At what share of Nb replaced by V does Ta3Nb3AsP5 (Cm) arrive at a density of 9.041 g/cm³, give or take 0.030 g/cm³? The search below answers this with PBEsol calculations in VASP 6.6.1. Runs are available at 0, 33.3, 66.7 and 100 % and at no other settings.

Starting at 0 %, the calculation returns 9.227 g/cm³. The search began at the edge of the range, where the result turned out too high. That narrowed the options to settings on one side only, and the following run, with 66.7 %, gives 8.954 g/cm³. A linear estimate from the last two runs points to roughly 45 %, so the next run uses the nearest available setting, 33.3 %, and yields 9.098 g/cm³. No available setting delivers the target of 9.041 g/cm³ within the tolerance. It lies between the results of the neighbouring settings 33.3 % and 66.7 %, of which 33.3 % is closer at 9.098 g/cm³. Drawing a straight line between those two results suggests the target would be met at around 47 %.